In this exercise we ask at which biaxial strain in the (001) plane the strain normal to the plane of SiO2 (rutile) reaches 1.35 %, within 0.10 %. We answer the question with PBE calculations in VASP 6.6.1. Only -2.4, -1.2, +1.2 and +2.4 % are available as settings for the runs, and any answer must be chosen from among them.

The first calculation, at -1.2 %, yields 0.64 %. Our current result is too low, and we know that a crystal that is stretched in a plane usually gets thinner across it. This tells us which side of the range to search, and the next run, with -2.4 %, gives 1.33 %. At -2.4 % the result of 1.33 % lies within the tolerance, and after two runs the search is complete.